To find the biaxial strain in the (001) plane at which ZrHfSe4 (I-4m2) has a volume per atom of 25.514 Å³ (within 0.040 Å³), calculations were run with PBEsol using VASP 6.6.1. Within this data set, results can only be looked up at 0, +0.75, +1.5 and +2.25 %.

The first run, at 0 %, gives 25.255 Å³.

The value so far is too low. Since stretching a crystal usually gives it more volume, the next run uses +0.75 %, which gives 25.526 Å³. The result is within the tolerance, so the search stops here.